This section looks for the share of N replaced by As at which AlN (wurtzite) has a lattice parameter a of 3.694 Å. A deviation of 0.060 Å is allowed. The calculations use r2SCAN in VASP 6.6.1. Results can be computed for 0, 16.7, 50, 83.3 and 100 %, but not for any other setting.

A first run is made at 0 %. It gives 3.105 Å. The first result, taken at the outermost setting, was under the target. The search can only move one way from there, so 16.7 % followed, giving 3.253 Å. The last change helped, but the target is still not met. The next setting, 50 %, goes further in the same direction. It gives 3.536 Å. A straight line through the last two runs reaches the target at about 69 %. The nearest available setting is 83.3 %. It gives 3.844 Å. No setting meets the target of 3.694 Å. It falls between the results for 50 % and 83.3 %, which are neighbours. Both results miss the tolerance. The best choice is 83.3 %, which gives 3.844 Å. Linear interpolation puts the target at about 67 %.